At which biaxial strain in the (110) plane does the band gap of SiC (zinc blende) equal 1.29 eV, within 0.01 eV? The question is answered by PBE calculations in GPAW. The admissible settings for a run are limited to 0, +1, +2 and +3 %.

The first run, at 0 %, gives 1.37 eV. At the limit of the range the value obtained was higher than required. The search therefore moves inward to +2 %, for which the calculation gives 1.22 eV. Drawing a straight line through the two latest results gives about +1.1 % for the target. The run is made at +1 %, the nearest available setting, and yields 1.29 eV. This result lies within the tolerance, and the search ended.